For RbCaInP2 (P-4m2), runs with PBEsol in Quantum ESPRESSO search for the biaxial strain in the (001) plane that brings the density to 3.028 g/cm³, within 0.010 g/cm³. Runs are possible only at -2.4, -1.2, 0, +1.2 and +2.4 %.

First run: +1.2 %, giving 2.977 g/cm³. Next is 0 %, chosen because stretching a crystal usually lowers its density and the value so far is too low. It gives 3.028 g/cm³. This falls within the tolerance, so the search for 3.028 g/cm³ ends with two runs.